Among 10 films with (10-10) faces, one with an ionisation energy of 5.56 eV is wanted. Results within 0.04 eV count as a match. The ionisation energy comes from r2SCAN calculations in the unnamed plane-wave code, done for one candidate after another.

We begin with known values. The following table gives the band gap of each candidate from earlier calculations.

```
candidate             crystal structure              film  band gap (eV)
CdO(10-10)                     wurtzite            12.6 Å          0.492
Al5GaN6(10-10)                     P31m             4.7 Å          2.429
AlInO3(10-10)                  P6_3/mmc            11.3 Å          1.901
BN(10-10)                      wurtzite             6.6 Å          4.862
CdTe(10-10)                    wurtzite            16.2 Å          1.568
Li2SnF6(10-10)                    P-31m            17.5 Å          6.359
Al3In3Sb2AsP3(10-10)               P31m            12.6 Å          0.966
Ge(10-10)                      P6_3/mmc  13.9 Å, H-capped          0.838
AlCuO2(10-10)                  P6_3/mmc             4.9 Å          1.735
AlInCu2O4(10-10)                  P-3m1             8.0 Å          0.653
```

We use a trend to guide the search. For films with (10-10) faces, earlier results link a larger band gap to a higher ionisation energy in most cases.

The search begins with Li2SnF6(10-10). Its ionisation energy is 9.33 eV.

Since the value is too high, the search moves to a smaller band gap. The next candidate is Al3In3Sb2AsP3(10-10), with 0.966 eV. It gives 4.87 eV.

The last two results define a straight line. On this line, the target lies at a band gap of about 1.800 eV. The next candidate is AlCuO2(10-10), with 1.735 eV. It gives 4.79 eV.

The result for AlCuO2(10-10) moved away from the target, against the rule of thumb. So the band gap is not all that counts. The search continues. Since the value is too low, the search moves to a larger band gap. The next candidate is Al5GaN6(10-10), with 2.429 eV. It gives 5.54 eV.

The result lies within the tolerance. This crystal is the answer, found after four runs.